### Finding the pressure that gives K2GaAgH6 (Fm-3m) a set volume per atom

The task was to find the pressure that brought the volume per atom of K2GaAgH6 (Fm-3m) to 10.263 Å³, within 0.070 Å³. Calculations were done with PBEsol in GPAW. Runs were possible only at 0, 3, 6 and 9 GPa.

A first run at 0 GPa gave 11.638 Å³. The result so far was too high. It is known that pressure lowers the volume per atom, so 6 GPa was chosen next and gave 10.596 Å³. Following a straight line through the previous two runs to about 7.9 GPa, we ran at the nearest setting, 9 GPa, and obtained 10.219 Å³. The value was within the tolerance, which ended the search.

The following table records each run in the sequence in which it was performed.

```
pressure (GPa)  volume per atom (Å³)
0                             11.638
6                             10.596
9                             10.219
```